Target: a volume per atom of 20.97 Å³ for As (Cmce), within 0.03 Å³. Setting varied: strain along [001] under uniaxial stress. Method: LDA in VASP 6.6.1. The data set covers -1.5, 0, +1.5 and +3 % and no other settings.

The search begins at +3 %, with a result of 21.52 Å³.
The current value is too high. The next setting is 0 %, because stretching a crystal usually gives it more volume. The result is 21.16 Å³.
A linear estimate places the target at about -1.6 %. So the next run is at -1.5 %, which gives 20.96 Å³.
The result is within the tolerance, so no further run is needed.

The runs are listed here in the order they were made.

```
strain (%)  volume per atom (Å³)
3                          21.52
0                          21.16
-1.5                       20.96
```